The question: which of 15 crystals of three elements has a longitudinal speed of sound of 6.52 km/s, within 0.30 km/s? We calculate the longitudinal speed of sound with PET-OMAD-S in UPET 0.3.1, one candidate at a time.

We start from the known mean atomic mass of each candidate:

| candidate | mean atomic mass (u) |
|---|---|
| TaNbAl6 (Amm2) | 54 |
| InB3N4 (P-43m) | 25 |
| ZrPtGe2 (Pmn2_1) | 108 |
| Ba2PCl (R-3m) | 85 |
| Ta2Al5Pt (P4/mmm) | 86 |
| MgMoN2 (P-6m2) | 37 |
| La3GeI5 (P-1) | 125 |
| Sc3NiPt2 (P-3m1) | 97 |
| Cu2AgRu (P3m1) | 84 |
| TaNbC2 (C2/c) | 74 |
| Ta2PC (P6_3/mmc) | 101 |
| Zr2Nb4C3 (P-3m1) | 66 |
| GaInS2 (Pmn2_1) | 62 |
| CdPtF6 (R-3) | 53 |
| Si3SnO8 (Immm) | 28 |

The choice is guided by earlier results for crystals of three elements, in which those with a higher mean atomic mass mostly have a lower longitudinal speed of sound. We begin with Zr2Nb4C3, which gives 5.66 km/s. The value is too low. Going to a lower mean atomic mass, the next candidate is TaNbAl6 at 54 u, giving 6.38 km/s. That matches 6.52 km/s within the tolerance, so this crystal is our answer.